Crystals that contain aluminium: search for a crystal with the required minimum direct gap

Among 10 crystals that contain aluminium, a crystal with a minimum direct gap of 6.01 eV (tolerance 0.20 eV) was sought. Each candidate was calculated in turn with TASK in VASP. The crystal structures had been relaxed with r2SCAN beforehand. For all candidates, the mean atomic mass was available beforehand, as listed below.

| candidate | mean atomic mass (u) |
|---|---|
| InAlSb2 (R3m) | 96.3 |
| NaAlS2 (I-42d) | 28.5 |
| AlInAs2 (R3m) | 72.9 |
| AlN (wurtzite) | 20.5 |
| AlSb (zinc blende) | 74.4 |
| LaAlO3 (R-3c) | 42.8 |
| AlGa2InAs4 (P-4m2) | 72.6 |
| Mg2AlAgTe4 (I-42m) | 86.7 |
| Al7As3P4 (R3m) | 38.4 |
| Al4PN3 (Pm) | 22.6 |

The choice was guided by earlier results for crystals that contain aluminium, among which a higher mean atomic mass mostly went with a smaller minimum direct gap.

1. The initial candidate, AlGa2InAs4, yielded a minimum direct gap of 1.45 eV.
2. To bring the value up, a lower mean atomic mass was needed. AlN, at 20.5 u, was calculated and returned 5.99 eV.

The requirement was met, and no further crystals were examined.